Among 10 crystals that contain iodine, a crystal is sought whose minimum direct gap is 2.19 eV, within 0.05 eV. Each candidate is calculated in turn with PBE+D3, using Quantum ESPRESSO. Before these calculations, the structures were relaxed with PBE+D3(BJ), which is not the method used here. The mean atomic mass is already known for each candidate and is listed below.

```
candidate,mean atomic mass (u)
Bi2IBr (Cm),156.19
BiIO (P4/nmm),117.29
BiI3 (R-3),147.42
LaIO (P4/nmm),93.94
MgPb3I8 (P2/m),138.43
CdI2 (R-3m),122.07
BiSbI6 (R3),136.52
Mg2IBr3 (P3m1),69.20
CdGeI4 (Pm),115.44
BiSI (Pnma),122.65
```

Previous calculations on crystals that contain iodine show a tendency for the minimum direct gap to be smaller when the mean atomic mass is higher, and this informs the selection.

The calculation for Bi2IBr, the first candidate, gives a minimum direct gap of 0.42 eV.

This is too low, so a crystal with a lower mean atomic mass is taken next: LaIO, whose mean atomic mass is 93.94 u. It gives 3.25 eV.

A straight line through the last two results puts the target at a mean atomic mass of about 117.26 u. Of the candidates left, BiIO comes nearest (117.29 u), and it gives 1.86 eV.

From a straight line through the last two points, a mean atomic mass of about 111.75 u is expected to meet the target. CdGeI4 comes closest at 115.44 u and gives 2.19 eV.

The crystal therefore meets the requirement, and the search stops after four runs.